## A target maximum zone-centre phonon frequency without LO shift among crystals of two elements

The aim is to find, among 11 crystals of two elements, one with a maximum zone-centre phonon frequency without LO shift of 785 cm⁻¹ (tolerance 30 cm⁻¹). Each candidate is calculated in turn with PBEsol+D3 in SIESTA. Below are the mean nearest-neighbour distances of the candidates, as found in earlier calculations.

```
candidate           mean nearest-neighbour distance (Å)
CaF2 (fluorite)                                  2.3450
BP (zinc blende)                                 1.9651
MgO (zinc blende)                                1.9878
KCl (rock salt)                                  3.1249
Sn3N4 (P6_3/m)                                   2.0452
AgI (wurtzite)                                   2.7537
SnS2 (CdI2 type)                                 2.5862
CdF2 (fluorite)                                  2.3317
GaP (zinc blende)                                2.3585
InAs (zinc blende)                               2.6310
GaSb (wurtzite)                                  2.6444
```

The choice is guided by earlier results for crystals of two elements: where the mean nearest-neighbour distance is larger, the maximum zone-centre phonon frequency without LO shift is mostly lower.

For BP, the first candidate, the result is 835 cm⁻¹.

Above the target, hence Sn3N4 next, whose mean nearest-neighbour distance of 2.0452 Å is larger. Result: 769 cm⁻¹.

The result is within tolerance, so this is the crystal sought, and the search ends after two runs.